## Finding the pressure that gives MgHgS2 (P-4m2) a target density

The density of MgHgS2 (P-4m2) depends on the pressure, and PBEsol runs in GPAW are used to find where it reaches 5.316 g/cm³, within 0.020 g/cm³. Runs are available only at the following settings: 0, 1, 2 and 4 GPa.

The search starts at 0 GPa, where the result is 5.006 g/cm³. The current value is too low. Since pressure raises the density, the next run uses 2 GPa, which gives 5.169 g/cm³. From the last two runs, a linear estimate places the target at about 3.8 GPa. At 4 GPa, the nearest setting available, the result is 5.320 g/cm³. With this result inside the tolerance, the workflow finishes after three runs.